### Finding a crystal with a given ionisation energy among films that contain cadmium

Among 16 films that contain cadmium, we look for an ionisation energy of 5.39 eV within 0.05 eV. Candidates are run one after another with LDA in CP2K. All crystal structures used here come from an earlier relaxation with r2SCAN. Earlier calculations give the band gap of each candidate, listed below.

```
candidate          crystal structure    film  band gap (eV)
Ga4CdAs4S(11-20)                 R3m   4.0 Å           1.74
CdPbTeSe(11-20)                  R3m   6.4 Å           1.54
MgCd2C3N6(010)                  C2/m   5.2 Å           2.08
ZnCd2Se2S(100)                 I-4m2  10.5 Å           1.26
MgCd3O4(010)                    Amm2   8.6 Å           0.72
Zn2Cd2HgS5(11-20)                R3m   4.0 Å           2.12
Zn2CdS3(110)                  Cmc2_1  17.5 Å           1.76
CdSiSbN(11-20)                  P3m1   9.8 Å           0.73
CdHClO(11-20)                 P6_3mc   5.5 Å           2.73
CdBiS2Br(010)                   C2/m   6.0 Å           0.82
MgCdS2(11-20)                    R3m   8.1 Å           2.22
Cd2HgTe2S(010)                  Imm2   8.9 Å           0.70
Cd5Se4S(100)                    Immm   3.9 Å           1.44
CdHg2Te2Se(11-20)               P3m1   9.2 Å           0.89
Cd3SeS2(11-20)                 P-3m1   3.9 Å           0.94
Cd2SeS(11-20)                   P3m1   8.4 Å           1.60
```

For films that contain cadmium, earlier results mostly pair a larger band gap with a higher ionisation energy. Candidates are picked with this in mind.

For Zn2Cd2HgS5(11-20), the first candidate, the result is 6.09 eV.

With the result too high, we turn to Cd5Se4S(100), which has a smaller band gap (1.44 eV). Result: 5.73 eV.

The linear estimate from the last two results is a band gap of about 0.80 eV. CdBiS2Br(010), with 0.82 eV, is nearest among those left and gives 5.76 eV.

Contrary to the rule of thumb, CdBiS2Br(010) moved further from the target. Band gap alone does not decide the outcome, and we carry on. With the result too high, we turn to Cd2HgTe2S(010), which has a smaller band gap (0.70 eV). Result: 5.41 eV.

This crystal is the one sought, so the search ends after four runs.